This entry searches for the biaxial strain in the (001) plane at which the mean nearest-neighbour distance of FeCo (CsCl type) is 2.4087 Å, allowing 0.0008 Å. PBEsol calculations in VASP supply the values. The setup allows runs at -3.6, -2.4, -1.2 and 0 %, with no settings in between or beyond these.

Starting at 0 %, the calculation gives 2.4240 Å. So far the result is too high. It is known that stretching a crystal usually moves its atoms apart. That points to -1.2 % as the next setting, and it gives 2.4165 Å. The straight line through the two latest points crosses the target at roughly -2.4 %. At -2.4 %, the nearest setting, the value is 2.4113 Å. The value changed the right way but not enough, so I go on to -3.6 %, which gives 2.4083 Å. The result is within the tolerance, so no further runs are needed. The search took four runs in total. To reach exactly 2.4087 Å, the interpolation between runs suggests about -3.44 %.